This search asks which biaxial strain in the plane normal to [001] gives CdSe (zinc blende) a volume per atom of 27.29 Å³, within 0.02 Å³. The calculations are done with LDA in the unnamed code. Runs can be done at -3, -2.5, -1, -0.5, 0, +1, +1.5, +2, +2.5 and +3 %, but not at any setting in between or beyond.

We start at 0 % and get 27.10 Å³. Physics helps here: stretching a crystal usually gives it more volume. As the current value is too low, we move to +1 %. The result is 27.24 Å³.

A straight line through the last two runs reaches the target at about +1.36 %. The nearest available setting is +1.5 %, which gives 27.29 Å³. This result is close enough, so no further runs are needed.

For reference, here are all the runs in the order they were carried out.

```
strain (%)  volume per atom (Å³)
0                          27.10
1                          27.24
1.5                        27.29
```